Runs with PET-MAD-S 1.6 in UPET are used to find the strain along [010] under uniaxial stress that brings the density of Ba2I2O (Cmmm) to 5.245 g/cm³, within 0.005 g/cm³. The choice is limited to -2, -1, 0, +1 and +2 %, since runs are possible only there.

The search starts at 0 %, which gives 5.198 g/cm³. The value so far is too low. Since stretching a crystal usually lowers its density, the next setting is −1 %, which gives 5.220 g/cm³. Through the last two results, a straight line meets the target at about −2.1 %, so the next run is at −2 %. It gives 5.247 g/cm³. The search therefore ends, since the result is within the tolerance.